**Target mean nearest-neighbour distance of AlAs (zinc blende): scan over share of As replaced by P**

Calculations with PBEsol in GPAW were used to find the share of As replaced by P giving AlAs (zinc blende) a mean nearest-neighbour distance of 2.46 Å, within 0.01 Å. Only the settings 0, 25, 50, 75 and 100 % were available for the runs.

The search began at 50 %, which gave 2.40 Å. Too low so far. One run alone could not show the direction, and a second was made at 75 %, with 2.39 Å. The last step had gone the wrong way, so the next run was made on the other side, at 0 %. It gave 2.46 Å. With this the target was reached within the tolerance. The search took three runs in total.